Goal: a Fermi velocity of 11.60 ×10⁵ m/s for InCdTeSe (P4/mmm), within 0.02 ×10⁵ m/s, by varying the strain along [110] under uniaxial stress. All runs use PBEsol in GPAW 26.7.0. Calculations can be run at 0, +1.5, +3 and +4.5 % and at no other settings.

The first run, at +3 %, gives 11.35 ×10⁵ m/s.

To find the direction from a result that is too low, a second run is made at +1.5 %, giving 11.61 ×10⁵ m/s.

The tolerance is met, which completes the search after two runs.

By interpolation, the setting for exactly 11.60 ×10⁵ m/s is about +1.56 %.